Search of films with (010) faces for a given electron affinity

Search across 9 films with (010) faces. Target electron affinity: 4.028 eV ± 0.060 eV. Each candidate is run with r2SCAN+rVV10 in VASP. These calculations start from structures relaxed with r2SCAN.

Band gap of the candidates, from earlier calculations:

| candidate | crystal structure | film | band gap (eV) |
|---|---|---|---|
| Si5Sn(010) | Imm2 | 5.9 Å, H-capped | 1.315 |
| GeSnN2(010) | Ima2 | 11.5 Å | 0.801 |
| Ta2O5(010) | Pmmn | 19.5 Å | 1.445 |
| MgPbS2(010) | Pmmn | 17.1 Å | 1.746 |
| GaIn2Sb3(010) | Imm2 | 20.3 Å | 0.438 |
| Si2GeSnC2(010) | Cm | 6.9 Å | 0.353 |
| RuAs4(010) | P2_1/c | 10.2 Å | 0.208 |
| MgCd2C3N6(010) | C2/m | 15.5 Å | 2.568 |
| Cd2HgTe2S(010) | Imm2 | 6.7 Å | 1.020 |

The choice follows a trend seen before in films with (010) faces. A larger band gap there mostly means a smaller electron affinity.

First candidate: MgPbS2(010). Electron affinity: 2.999 eV. This lies below the target. A crystal with a smaller band gap is tried next: GeSnN2(010), at 0.801 eV. The result is 3.738 eV. The last two points, joined by a straight line, reach the target at band gap ≈ 0.430 eV. Next GaIn2Sb3(010) (0.438 eV): 4.197 eV. After three runs, the search stops here. The trend in the results and the search rule place the wanted band gap between 0.438 eV and 0.801 eV, and no untried crystal has a value there. The nearest was GaIn2Sb3(010)'s, at 4.197 eV.